Which biaxial strain in the (100) plane gives Ni3Pd (Cmmm) a volume per atom of 11.26 Å³? A deviation of up to 0.02 Å³ is accepted. The volume per atom is calculated with PBEsol in VASP 6.6.1. The choice of setting is limited to -3.6, -2.4, -1.2 and 0 %.

The first run, at 0 %, gives 11.57 Å³.

Current value: too high. Because stretching a crystal usually gives it more volume, we move to −2.4 %. Result: 11.27 Å³. This is within the tolerance. The search ends.